Using LAK in VASP 6.6.1, we searched for the biaxial strain in the (0001) plane at which the band gap of Se (P3_121) equalled 1.528 eV within 0.010 eV. All crystal structures had been relaxed beforehand with r2SCAN+D3(BJ). The available settings were 0, +1, +2 and +3 %, and no calculations were made between or beyond them.

A first run was made at 0 %. It gave 1.320 eV. With the first run at the end of the available range and its result too low, every remaining candidate lay on one side. We took +1 % next and obtained 1.392 eV. The linear estimate from the last two runs was about +2.9 %. The closest setting available was +3 %, and it gave 1.524 eV. This fell within the tolerance, so the search was complete after three runs.